Our task is to find, among 14 crystals that contain silicon, a crystal with a formation energy of −2.0386 eV/atom, within 0.1000 eV/atom. Each candidate gets its own PBE calculation in Quantum ESPRESSO 7.5. From earlier calculations we already have the mean nearest-neighbour distance of each candidate, and we put them in a table.

```
candidate    structure  mean nearest-neighbour distance (Å)
Co4SiGe3            R3                               2.3485
HfSi2SnO8         Immm                               1.8553
Cd3SiO           Pm-3m                               2.4950
PtSi          wurtzite                               2.3438
Ni3RuSi8        P4/mmm                               2.3610
Ni3Pd2PtSi3         Pm                               2.3535
Pt2SiGe         P2_1/m                               2.4577
YOs2ReSi2         Cmmm                               2.5730
CrAg6SiO8           R3                               1.8569
SiO2            P3_221                               1.6263
Si3Ge2             R3m                               2.3979
Co2PtRuSi8      P4/mmm                               2.3466
Hf2SiN4          I-42d                               1.8491
Ta6Si2B          P-62m                               2.5541
```

If we look at earlier results for crystals that contain silicon, a larger mean nearest-neighbour distance mostly comes with a higher formation energy. We choose the next candidate with that in mind.

1. Our first calculation, for Cd3SiO, gives a formation energy of 0.0813 eV/atom.
2. Since we're above the target, we try Hf2SiN4, with its smaller mean nearest-neighbour distance of 1.8491 Å. It gives −1.3933 eV/atom.
3. That is too high, so we pick a crystal with a smaller mean nearest-neighbour distance: SiO2, at 1.6263 Å, which gives −2.7925 eV/atom.

Here the search comes up empty. The rule and the data so far tell us to look for a mean nearest-neighbour distance between 1.6263 Å and 1.8491 Å. We go through the remaining candidates, and none of them lies there. Of all the results, the value for Hf2SiN4, −1.3933 eV/atom, comes nearest.